A search among crystals that contain tungsten for a chosen mean nearest-neighbour distance

The task is to find, among 9 crystals that contain tungsten, one with a mean nearest-neighbour distance of 2.6052 Å, within 0.0300 Å. Candidates are calculated one after another with LDA in SIESTA. For all candidates, the mean atomic mass is known in advance:

| candidate | mean atomic mass (u) |
|---|---|
| Nb3W (Fm-3m) | 115.6 |
| CrWO6 (P4cc) | 41.5 |
| Ir3Ru3W2 (P-6m2) | 155.9 |
| Li2WGeO6 (R-3) | 36.6 |
| WMoS4 (P2/m) | 68.0 |
| WS2 (P4_2/mnm) | 82.7 |
| WO3 (P6/mmm) | 58.0 |
| IrWO4 (Cmmm) | 73.3 |
| NbWSe2S2 (P-6m2) | 83.1 |

Among crystals that contain tungsten, a higher mean atomic mass has mostly gone with a larger mean nearest-neighbour distance in earlier results. This guides which candidate to try next.

We start with Li2WGeO6, which gives 1.9019 Å. Since the result is below the target, the next candidate should have a higher mean atomic mass. We choose Nb3W (115.6 u), which gives 2.7874 Å. Because the last result is too high, the next choice is NbWSe2S2, a crystal with a lower mean atomic mass (83.1 u). It gives 2.4946 Å. After three runs, we stop the search without having found the crystal we were looking for. The rule we followed, together with the values obtained so far, places the wanted mean atomic mass between 83.1 u and 115.6 u. No candidate left on the list lies in that interval. The nearest value we obtained was 2.4946 Å, for NbWSe2S2.